## Finding the biaxial strain in the (001) plane that gives RuO2 (rutile) the product of resistivity and mean free path we want

We run the unnamed code with PBEsol on RuO2 (rutile) and change the biaxial strain in the (001) plane until the product of resistivity and mean free path lands on 10.7 ×10⁻¹⁶ Ω m², within 0.1 ×10⁻¹⁶ Ω m². The settings we can actually compute are -3, -1.5, 0, +1.5 and +3 %, and that is the full list.

We begin with 0 %, which gives 11.7 ×10⁻¹⁶ Ω m². That is too high, and one run doesn't tell us which way to go, so we try +3 % next, which gives 10.7 ×10⁻¹⁶ Ω m². That falls inside the tolerance around the target, and we are done after two runs.